The target is a minimum direct gap of 0.181 eV for RbYTeO (Pmm2), with a tolerance of 0.009 eV. The biaxial strain in the (001) plane is varied, and each setting is calculated with LAK in VASP 6.6.1. The structures used here were relaxed with PBEsol before these calculations were made. Only the values -2.25, -1.5, -0.75 and 0 % can be sampled in the calculations.

The starting point is 0 %. It gives 0.359 eV. Run one used the outermost setting, and the value came out too high. The remaining settings are all on one side. The search moved to −0.75 %. This run gave 0.310 eV. From a straight line through the last two points, the target lies at about −2.72 %. The run at −2.25 % gives 0.178 eV. The result is within the tolerance, so the search stops. In total we made three runs.